The task is to find, among 11 films that contain sulfur, one with an ionisation energy of 6.011 eV, to within 0.070 eV. Each candidate needs its own PBE calculation in Quantum ESPRESSO 7.5.

The table below lists the band gap of each candidate, taken from earlier calculations.

```
candidate,crystal structure,film,band gap (eV)
SbAsTe2S(010),C2/m,8.1 Å,0.96
LaSO(110),Cmce,5.4 Å,2.12
Pb5SeS4(100),C2/m,6.2 Å,0.73
Al2CS(11-20),R-3m,6.4 Å,0.47
Cd3HgSe2S2(010),Cm,6.5 Å,1.54
Cd2SeS(11-20),P3m1,4.3 Å,2.21
Zn3HgS4(010),Cm,9.8 Å,1.73
SnS(110),Pnma,7.6 Å,1.10
CuBiSCl2(100),Cmcm,8.0 Å,0.92
MgCd4TeS4(100),I-4m2,8.6 Å,1.13
LaCuSO(100),P4/nmm,6.0 Å,0.89
```

Earlier results for films that contain sulfur show that a larger band gap mostly goes with a higher ionisation energy. We use this to choose the next candidate.

1. First you compute Zn3HgS4(010) and get 5.933 eV.
2. Too low, so you choose LaSO(110), whose band gap is larger at 2.12 eV. The calculation gives 4.093 eV.
3. The result for LaSO(110) moves away from the target, against the rule of thumb, so the band gap is not all that counts. The search continues. To raise the value, you take Cd2SeS(11-20), with a larger band gap (2.21 eV), and obtain 6.014 eV.

That matches the target of 6.011 eV, and the search ends after three runs.